## Finding the share of Te replaced by Se that gives ZnCdTe2 (R3m) a chosen lattice parameter c

Here we search for one setting. What share of Te replaced by Se brings the lattice parameter c of ZnCdTe2 (R3m) to 21.44 Å? We accept any result within 0.07 Å. The runs use MACE with MACE-MPA-0+D3(BJ). Keep in mind that we cannot pick any setting we like. Runs exist for 0, 25, 50, 75 and 100 % and nothing else.

We start at 75 %. The result is 21.05 Å. The result lies below the target. One run gives no direction, so we test 25 %. That gives 21.75 Å. From a straight line through the last two results, we expect the target near 47 %. The nearest setting on offer is 50 %. There we get 21.44 Å. This is within the tolerance, and the search ends. In total we made three runs.

Here is the full list of runs. The order is the order of calculation.

| share replaced (%) | c (Å) |
|---|---|
| 75 | 21.05 |
| 25 | 21.75 |
| 50 | 21.44 |